The search covers 8 crystals that contain rubidium. The goal is a volume per atom of 35.7 Å³, within 0.9 Å³. Each candidate is calculated in turn with r2SCAN in GPAW.

The mean atomic mass of each candidate is already known:

| candidate | mean atomic mass (u) |
|---|---|
| RbGeIBr2 (P4/mmm) | 89 |
| CsRb3H4 (Pm-3m) | 49 |
| RbWAs2F (P4/mmm) | 88 |
| Rb2PtCl6 (Fm-3m) | 64 |
| Rb2PbPBr (Cmmm) | 98 |
| RbWP2F (P4/mmm) | 70 |
| Rb2NbBiO6 (Fm-3m) | 57 |
| RbWN2F (P4/mmm) | 63 |

Earlier results on crystals that contain rubidium give a trend. Where the mean atomic mass is higher, the volume per atom is mostly larger. The choice of candidate follows it.

The search starts with RbWN2F. The result is 13.6 Å³. Since this falls short of the target, the search moves to a higher mean atomic mass. Rb2PbPBr has 98 u and gives 38.9 Å³. A straight line through the last two results reaches the target at a mean atomic mass near 94 u. The closest candidate still left is RbGeIBr2 (89 u), which gives 35.6 Å³. This crystal matches the target. The search ends after three runs.